For WSe2 (P6_3/mmc), the biaxial strain in the (0001) plane is adjusted until the calculated strain normal to the plane lies within 0.1 % of −0.4 %. All runs use rev-vdW-DF2 in CP2K 2026.2. The set of permitted settings is restricted to -2, -1, +1 and +2 %.

Starting at −2 %, the result is 0.9 %. The setting −1 % is chosen next, since the value so far is too high and a crystal that is stretched in a plane usually gets thinner across it. The calculation at −1 % gives 0.5 %. A straight line through the last two runs reaches the target at about +1.2 %. The nearest available setting is +1 %, which gives −0.5 %. The tolerance is met, and no further runs are needed. The search took three runs.